Find the biaxial strain in its plane at which GeSeS (single layer) has a maximum zone-centre phonon frequency without LO shift of 293.6 cm⁻¹, within 2.0 cm⁻¹. The runs use MACE-MPA-0 in MACE. The search is restricted to -3, -1.5, 0, +1.5 and +3 %, since no other settings can be run.

We begin at 0 % and obtain 304.1 cm⁻¹. Too high. A single run does not tell the direction, so we try -3 % as well and get 325.1 cm⁻¹. A linear estimate gives about +1.5 %. The nearest setting that can be run is +1.5 %. It gives 294.9 cm⁻¹. This matches 293.6 cm⁻¹ within the tolerance, which ends the search.